The question for GeO2 (rutile) is at which biaxial strain in the (001) plane its band gap reaches 3.082 eV, within 0.010 eV. I am answering it with HSE06 calculations in PySCF 2.15.1. The crystal structures used here had already been relaxed with PBEsol before I ran these calculations. I can only run calculations at the following settings: -1, -0.5, 0, +0.5 and +1 %.

I started at +0.5 %, which gives 3.128 eV. The value is too high so far. With only one point the direction is unknown, so next I calculated at −0.5 % and got 3.234 eV. On a linear estimate through the last two runs, the target lies at about +0.93 %. I used +1 %, the nearest available, and obtained 3.081 eV. This is within the tolerance, so I stopped the search after three runs.